## Band gap of Mg2PBr (P3m1) as a function of biaxial strain in the (0001) plane

At which biaxial strain in the (0001) plane does the band gap of Mg2PBr (P3m1) reach 1.721 eV, within 0.030 eV? PBE calculations in SIESTA 5.4.2 are used to find out. Runs are available only at -3.6, -2.4, -1.2 and 0 %.

The first run, at -1.2 %, gives 1.891 eV. Above target. A second point at -2.4 % is needed to see the direction and gives 1.780 eV. From the last two runs, a straight line places the target at roughly -3.0 %, so the nearest available setting, -3.6 %, is run next and gives 1.637 eV. Between the adjacent settings -3.6 % and -2.4 % the result crosses 1.721 eV, yet neither run is within the tolerance. Of the two, -2.4 % is closer, giving 1.780 eV. A linear estimate puts the crossing at about -2.9 %.